**Screening films that contain lanthanum by ionisation energy**

An ionisation energy of 4.703 eV, within 0.100 eV, is sought among 13 films that contain lanthanum. The ionisation energy of each candidate is obtained separately from a PBEsol calculation in VASP 6.6.1. The following table gives, for each candidate, the band gap obtained in earlier calculations.

| candidate | crystal structure | film | band gap (eV) |
|---|---|---|---|
| La2SeO2(11-20) | P-3m1 | 8.1 Å | 2.16 |
| LaB6(111) | Pm-3m | 4.8 Å | 0.18 |
| LaAlO3(11-20) | R-3c | 5.4 Å | 3.69 |
| La2MgTiO6(010) | P2_1/c | 11.1 Å | 2.92 |
| LaVO4(110) | I4_1/amd | 10.5 Å | 2.90 |
| La2S2O(010) | Pnma | 8.1 Å | 2.19 |
| BaLa2Cl8(100) | C2/m | 12.6 Å | 4.02 |
| La2MgHfSeO5(11-20) | – | 11 Å, Se at the surface | 2.69 |
| LaAsTe(010) | Pnma | 4.1 Å | 0.36 |
| La3Ga3Se2O7(100) | – | 8 Å, Se at the surface | 1.12 |
| La2O3(10-11) | P-3m1 | 8.9 Å | 1.35 |
| La5Bi5Se2O18(001) | – | 10 Å, Se at the surface | 0.15 |
| LaInO3(100) | Pnma | 5.9 Å | 2.27 |

Within films that contain lanthanum, previous results suggest that a larger band gap usually comes with a higher ionisation energy, so the band gap serves as a guide.

1. The first candidate is BaLa2Cl8(100), with a calculated ionisation energy of 7.488 eV.
2. To bring the result down, a crystal with a smaller band gap is needed, and La2O3(10-11), with a band gap of 1.35 eV, gives 2.350 eV.
3. Following a straight line through the last two results, the target should lie at a band gap of about 2.57 eV. The nearest candidate still available is La2MgHfSeO5(11-20), with 2.69 eV, and it gives 6.827 eV.
4. By a linear estimate from the last two results, the target corresponds to a band gap near 2.05 eV. The closest remaining candidate is La2SeO2(11-20) (2.16 eV), which yields 4.157 eV.
5. A linear estimate through the previous two points places the target at a band gap near 2.27 eV. Of the untried candidates, LaInO3(100) with 2.27 eV lies closest and comes out at 5.447 eV.
6. That is too high, so a crystal with a smaller band gap is chosen next: La2S2O(010), whose band gap is 2.19 eV. It gives 4.355 eV.

The search ends here without a match. Taken together, the results so far and the rule that guided the search place the band gap of the wanted crystal between 2.19 eV and 2.27 eV, yet none of the untried candidates falls in that range. The closest value found was that of La2S2O(010), at 4.355 eV.